**Which of the crystals that contain lead has the effective electron mass we are after?**

This example shows how to search 10 crystals that contain lead for an effective electron mass of 0.63 mₑ, to within 0.02 mₑ, by calculating the effective electron mass of one candidate at a time with PBEsol in VASP 6.6.1. From earlier calculations we already know the band gap of each candidate:

| candidate | structure | band gap (eV) |
|---|---|---|
| ScTaPb2O6 | Fm-3m | 2.5 |
| Zn3PbTe2Se2 | Pm | 0.5 |
| Cd2Pb3Te2S3 | R3m | 0.5 |
| CsPbF3 | cubic perovskite | 2.6 |
| SrPbO3 | Imma | 0.5 |
| CaPbF4 | P2_1/m | 4.8 |
| CaMgPb2P4 | P222_1 | 0.5 |
| BaSrZrPbO6 | P4_2/mmc | 1.7 |
| CaZr2PbO6 | Pmm2 | 3.3 |
| CaSn2PbO6 | Fm-3m | 1.5 |

A helpful pattern from earlier results on crystals that contain lead is that a larger band gap usually comes with a larger effective electron mass. We follow it when choosing.

The search starts with SrPbO3, for which we obtain 0.42 mₑ. That is too low, so we pick a crystal with a larger band gap: BaSrZrPbO6, whose band gap is 1.7 eV. It gives 0.30 mₑ. For BaSrZrPbO6, the result moved away from the target, not towards it. The band gap clearly does not tell the whole story, so the search goes on. We are below the target, so we go to CaPbF4, whose band gap is larger at 4.8 eV. This gives 0.85 mₑ. Fitting a straight line to the last two results, we expect the target near a band gap of 3.6 eV. We try CaZr2PbO6, the nearest remaining candidate at 3.3 eV, and get 0.63 mₑ. This is within the tolerance, so this crystal is the one we were looking for.